Task: find the strain along [100] under uniaxial stress at which the volume per atom of NbWMo6 (Pmmm) reaches 16.035 Å³, within 0.010 Å³. Calculations use MACE-MPA-0 in MACE 0.3.16. The calculations cover 0, +1.2, +2.4 and +3.6 %. No other settings are available.

The first run is at +3.6 %. It gives 16.312 Å³.

Current result: too high. From physics, stretching a crystal usually gives it more volume. So the search moves to +2.4 %. Result: 16.217 Å³.

By a straight line through the last two results, the target lies at about +0.1 %. Closest setting: 0 %. It gives 16.030 Å³.

The result is close enough to 16.035 Å³. The search ends here, after three runs.